Which of 8 crystals that contain antimony has a volume per atom of 23.05 Å³, within 0.50 Å³? This was determined by calculating the volume per atom of one candidate at a time in VASP with AM05. The known values of mean atomic mass for all candidates are given in the following table.

```json
[
  {"candidate": "YPtSb", "structure": "half-Heusler", "mean atomic mass (u)": 135},
  {"candidate": "Al4SbP3", "structure": "P-43m", "mean atomic mass (u)": 40},
  {"candidate": "GaIn2Sb3", "structure": "Imm2", "mean atomic mass (u)": 111},
  {"candidate": "Al2GaSb2As", "structure": "P3m1", "mean atomic mass (u)": 74},
  {"candidate": "SrSiSb", "structure": "R3", "mean atomic mass (u)": 79},
  {"candidate": "ScPb2SbO6", "structure": "Fm-3m", "mean atomic mass (u)": 68},
  {"candidate": "Al10Sb3As2P5", "structure": "Pm", "mean atomic mass (u)": 47},
  {"candidate": "Li3Sb", "structure": "P4/mmm", "mean atomic mass (u)": 36}
]
```

Among crystals that contain antimony, mean atomic mass and volume per atom mostly rise together according to earlier results. This trend was used to pick the next candidate.

A first calculation for GaIn2Sb3 yields 32.83 Å³. This is too high, so a crystal with a lower mean atomic mass is taken next: Al10Sb3As2P5, with a mean atomic mass of 47 u. It gives 23.44 Å³. This crystal is thus the one that was sought, found after two runs.